The biaxial strain in the (0001) plane at which Mo2Se3S (P3m1) reaches a target in-plane stress

The aim is to find the biaxial strain in the (0001) plane that brings the in-plane stress of Mo2Se3S (P3m1) to -8.35 GPa within 0.70 GPa. We calculate this with r2SCAN+D3(BJ) in VASP 6.6.1. We compute this quantity only at -3, -1.5, +1.5 and +3 %.

The search begins at +3 %, which yields 6.54 GPa. With the current value too high, we turn to -1.5 %, because more stretching needs more tensile stress. This run yields -3.83 GPa.

From a linear estimate, the target lies at about -3.5 %. The nearest setting we can use is -3 %, and it yields -8.08 GPa. This run satisfies the tolerance and completes the search.